Which pressure gives Ti2SiPbO8 (P3m1) a minimum direct gap of 2.382 eV, to within 0.020 eV? We find out by calculating with LDA in CP2K 2026.2. The runs are limited to 0, 1, 2, 3 and 4 GPa, and nothing in between.

At 0 GPa, our first calculation gives 2.161 eV. Starting at an end of the range, we get a value that is too low. That leaves one direction to search in. 2 GPa comes next and gives 2.378 eV. That is within the tolerance, so we stop here after two runs.